Screening crystals of four elements by formation energy

Here the task is to find, among 9 crystals of four elements, a crystal with a formation energy of −1.5049 eV/atom, within 0.1000 eV/atom. The formation energy is calculated in SevenNet with SevenNet-l3i5+D3(BJ), candidate by candidate.

Earlier calculations give the volume per atom of each candidate, as listed below.

```
candidate,structure,volume per atom (Å³)
GaIn3Se3S,P3m1,27.69
Hf3Ti3N4O6,Cm,12.71
LaSc2AlO6,R3,11.56
NaYI2F2,R3m,25.42
BiSbTe2Se,R3m,30.63
ZrHf2TiO8,I-42m,10.99
CeCuGeH,P-3m1,15.37
NaZr2AlO6,Pmm2,13.33
BaHfGe2O7,Imma,11.85
```

Earlier results for crystals of four elements show that those with a larger volume per atom mostly have a higher formation energy. This relation guides the choice among the candidates.

The calculation for the first candidate, CeCuGeH, yields −0.5942 eV/atom. Since the value is too high, ZrHf2TiO8 is chosen next for its smaller volume per atom of 10.99 Å³. It yields −3.3992 eV/atom. By a linear estimate, a volume per atom of about 13.95 Å³ should meet the target. Among the remaining crystals, NaZr2AlO6 lies nearest with 13.33 Å³. Its result is −2.7994 eV/atom. Taken together, the results and the rule that guided the search place the wanted crystal at a volume per atom between 13.33 Å³ and 15.37 Å³. None of the candidates not yet computed falls in this interval, so the search ends without a match. The closest result is that of CeCuGeH, at −0.5942 eV/atom.